At which biaxial strain in the (0001) plane does the volume per atom of GeS (R3m) reach 20.45 Å³, within 0.02 Å³? We answer this with rev-vdW-DF2 calculations in VASP 6.6.1. The calculations can be set up for the following settings and no others: -3, -2, -1 and 0 %.

We start at -2 % and obtain 20.19 Å³. It is known that stretching a crystal usually gives it more volume. The value so far is too low, so the next run uses -1 %, with a result of 20.31 Å³. From the last two runs, a linear estimate gives roughly +0.2 %. The nearest setting is 0 %, with a result of 20.45 Å³. The result lies within the tolerance, and the target of 20.45 Å³ is met after three runs.